# Finding the pressure that gives Pd (fcc) the wanted Drude plasma energy

This entry searches for the pressure at which the Drude plasma energy of Pd (fcc) is 7.488 eV, allowing 0.010 eV. WC calculations in Elk 10.4.9 supply the values. The crystal structures had been relaxed with PBEsol before these calculations. For reference, the settings that can be run are 0, 2, 4, 6 and 8 GPa. Values in between cannot be computed directly.

I start at 0 GPa, which gives 7.456 eV.

The starting point was the extreme setting, and the value it produced was too low. Because no setting lies further out, the remaining candidates are all on one side. Running 2 GPa gives 7.529 eV. Result: no suitable setting. 0 GPa and 2 GPa are adjacent, and the target of 7.488 eV falls between their values, though neither is within the tolerance. Of the two, 0 GPa is closer, giving 7.456 eV. Linear interpolation suggests the target would be met at about 0.9 GPa.